Using MACE-MPA-0 in MACE, I calculate the lattice parameter a of one candidate at a time until one of 10 crystals of space group Fm-3m that contain fluorine reaches 7.90 Å, within 0.05 Å.

I do not need to calculate the mean atomic mass. It is known for all candidates and listed here.

```json
[
  {"candidate": "Rb2NaFeF6", "mean atomic mass (u)": 36.38},
  {"candidate": "K2VTlF6", "mean atomic mass (u)": 44.75},
  {"candidate": "KIn2MoF6", "mean atomic mass (u)": 47.87},
  {"candidate": "Cs2NaFeF6", "mean atomic mass (u)": 45.86},
  {"candidate": "Cs2NaMoF6", "mean atomic mass (u)": 49.87},
  {"candidate": "Rb3CeF6", "mean atomic mass (u)": 51.05},
  {"candidate": "K2TeBrF6", "mean atomic mass (u)": 39.97},
  {"candidate": "NaPF6", "mean atomic mass (u)": 20.99},
  {"candidate": "K2NaFeF6", "mean atomic mass (u)": 27.10},
  {"candidate": "K2NaCrF6", "mean atomic mass (u)": 26.72}
]
```

Within crystals of space group Fm-3m that contain fluorine, the earlier data show that a higher mean atomic mass usually means a larger lattice parameter a. This guides which crystal I look at next.

The first candidate is K2NaCrF6. Its lattice parameter a comes out as 8.49 Å. The result lies above the target. Next I take NaPF6, with a lower mean atomic mass of 20.99 u, and obtain 7.91 Å. This crystal meets the requirement, so no further candidates need to be checked.